We looked among 12 crystals that contain fluorine for one whose minimum direct gap came to 5.09 eV, within 0.20 eV, calculating one candidate after another with PBEsol in Quantum ESPRESSO 7.5. The structures used here had first been relaxed with PBE.

For each candidate, the mean atomic mass was known beforehand:

```
candidate	mean atomic mass (u)
LiAgF2 (I-42d)	38
CdF2 (Pbcn)	50
Na4LiF5 (I4/mmm)	19
CaMgF4 (Pmn2_1)	23
Li2SnF6 (P-31m)	27
AgPbOF (P4/nmm)	88
Cu2IF (Pmc2_1)	68
ZnF2 (Pbcn)	34
NaTiTlF6 (F-43m)	43
Na5LiF6 (C2/m)	20
AsH4F (P6_3mc)	16
BaCdSbF (P4/nmm)	98
```

Among crystals that contain fluorine, a higher mean atomic mass had mostly gone together with a smaller minimum direct gap in earlier results. The search made use of this.

The calculation for CaMgF4, the first candidate, gave 6.18 eV. Since the value was above the target, LiAgF2 was tried next, with a higher mean atomic mass of 38 u. The result was 1.23 eV. The last two points, on a straight line, placed the target at a mean atomic mass of about 26 u. Among those left, Li2SnF6 with 27 u came closest. Its result was 4.95 eV. This crystal met the target, and the search ended there.